### The effective hole mass of crystals that contain germanium: a search for a given value

To identify which of 8 crystals that contain germanium reaches an effective hole mass of 1.7 mₑ within 0.1 mₑ, the effective hole mass is calculated candidate by candidate with r2SCAN as implemented in VASP. Prior to these calculations, the structures were relaxed with PBEsol.

Values of the band gap are available from earlier calculations for all candidates and are collected in the table below.

```
candidate    structure  band gap (eV)
Mg2SiGeO6           Cc            4.1
Mg4GeBr4         P-43m            1.1
CaSc2Ge2          P4mm            0.4
SiGeSn2O8         Pmmm            1.8
SiGeSn2O8         Cmm2            2.1
Si9GePb2C12       P3m1            2.1
MnGeO3             R-3            1.9
Ti2GeSnO6        Fm-3m            1.5
```

Among crystals that contain germanium, a larger band gap has been found in earlier results to go mostly with a larger effective hole mass, and the selection was guided accordingly. Calculation of MnGeO3 as the first candidate yields 2.5 mₑ. This result is too high, so a crystal with a smaller band gap is taken next: Mg4GeBr4, with a band gap of 1.1 eV. It gives 0.4 mₑ. Linear estimation based on the previous two results points to a band gap of about 1.6 eV. Accordingly, Ti2GeSnO6, with 1.5 eV, is calculated next, giving 0.4 mₑ. This result is too low, so a crystal with a larger band gap is taken next: SiGeSn2O8 (Pmmm), with a band gap of 1.8 eV. It gives 1.8 mₑ. This crystal meets the target within the tolerance and is thus the one being looked for.